## Finding the strain along [010] under uniaxial stress that gives ZrNb2MoN4 (P2/m) a chosen transverse strain

PBEsol calculations in VASP 6.6.1 are used to find the strain along [010] under uniaxial stress at which the transverse strain of ZrNb2MoN4 (P2/m) equals 0.444 % to within 0.040 %. Runs are available at -1.6, -0.8, +0.8 and +1.6 % and at no other settings.

Starting at +1.6 %, we get a result of -0.415 %.

The value obtained so far is too low. Since a crystal that is stretched in one direction usually shrinks across it, the next run uses +0.8 %, which gives -0.210 %.

The linear estimate from the last two runs is about -1.75 %. The nearest setting we can use is -1.6 %, and it gives 0.449 %.

That is within the tolerance, and the search stops here, after three runs in total.